The task is to find, among 9 crystals that contain aluminium, one with a maximum zone-centre phonon frequency without LO shift of 267 cm⁻¹ to within 20 cm⁻¹. Candidates are calculated one by one with SevenNet-0 in SevenNet 0.13.0. Earlier calculations give the mean nearest-neighbour distance of every candidate, as set out in the following table.

```
candidate            mean nearest-neighbour distance (Å)
AlInO3 (R-3c)                                       1.97
V3AlO6 (R3)                                         1.95
ScAl2GaSb4 (P4/mmm)                                 2.87
GaAlN2 (P3m1)                                       1.92
Al5CuIr (P-6m2)                                     2.64
LuSc3Al2Ga2O12 (R3)                                 1.96
YAlO3 (R3m)                                         1.95
ScAlInBiO6 (R3)                                     2.04
SrTiAl2O6 (R32)                                     1.91
```

For crystals that contain aluminium, earlier calculations indicate that the maximum zone-centre phonon frequency without LO shift is mostly lower where the mean nearest-neighbour distance is larger. The selection of candidates follows this trend. GaAlN2 is taken first. Its maximum zone-centre phonon frequency without LO shift is 660 cm⁻¹. With the result above the target, Al5CuIr follows, having a mean nearest-neighbour distance of 2.64 Å, which is larger. Its result is 516 cm⁻¹. The result exceeds the target. The next candidate is therefore ScAl2GaSb4, whose mean nearest-neighbour distance is larger at 2.87 Å, and it yields 181 cm⁻¹. The mean nearest-neighbour distance of the wanted crystal should lie between 2.64 Å and 2.87 Å, on the evidence of the results so far and the rule behind the search. No untried candidate is to be found there, so the search stopped after three runs. The nearest result was 181 cm⁻¹, for ScAl2GaSb4.